The search concerned 8 crystals of three elements. A band gap of 1.3 eV, with a tolerance of 0.1 eV, was to be found, and the candidates were calculated one at a time at the RPBE level with Quantum ESPRESSO. The geometries used were obtained from a preceding relaxation with PBE. The mean atomic mass was available for every candidate in advance and is tabulated below.

| candidate | structure | mean atomic mass (u) |
|---|---|---|
| TaAgO3 | P4/mbm | 67 |
| Ti2N2O | Cmc2_1 | 28 |
| Ta2Co9W | P-3m1 | 90 |
| AlGa2As3 | P3m1 | 65 |
| RbAgO | I4/mmm | 70 |
| Cu5PdSn2 | Pmm2 | 83 |
| Al2AsP | P-4m2 | 40 |
| ZrHfN | Pmn2_1 | 95 |

Earlier results for crystals of three elements show that those with a higher mean atomic mass mostly have a smaller band gap. This is used to guide the choice of candidates.

1. The search was started with Cu5PdSn2. Its band gap was found to be 0.0 eV.
2. A result below the target was obtained, so Al2AsP was selected, having a lower mean atomic mass of 40 u. The calculation gave 1.4 eV.

The target of 1.3 eV is thus met within the tolerance, and the search is concluded after two runs.